**Finding the share of Al replaced by Ga that gives Al4C3 (R-3m) the wanted extinction coefficient at 589 nm**

So, for Al4C3 (R-3m), we're looking for the share of Al replaced by Ga where the extinction coefficient at 589 nm comes out at 0.004, within 0.002. Each run is an HLE16 calculation in VASP. For the structures, we used ones already relaxed with r2SCAN, a separate method from the one used here. The runs available to us cover 0, 25, 62.5, 87.5 and 100 %, and nothing in between.

At 87.5 %, the first calculation comes out at 0.156. That's too high, and from one run we can't tell which way to move, so the next run is at 100 %. It gives 0.157. The last step moved away from the target, so now we try 25 %, on the opposite side. It gives 0.005. So we are within the tolerance of the target and can stop here.